The volume per atom of W4SeS7 (Pm) as a function of biaxial strain in the (001) plane

This section follows a search for the biaxial strain in the (001) plane at which the volume per atom of W4SeS7 (Pm) equals 17.030 Å³ within 0.030 Å³, using GFN1-xTB in tblite. We cannot choose the setting freely, because runs are possible only at -2.4, -1.6, -0.8 and 0 %.

At -1.6 %, the starting point, the result is 16.804 Å³. As stretching a crystal usually gives it more volume, and the present value is too low, the search moves towards -0.8 %. With this setting we obtain 17.033 Å³. This is within the tolerance of the target, so the search ends here. By interpolation between the runs, exactly 17.030 Å³ corresponds to about -0.810 %.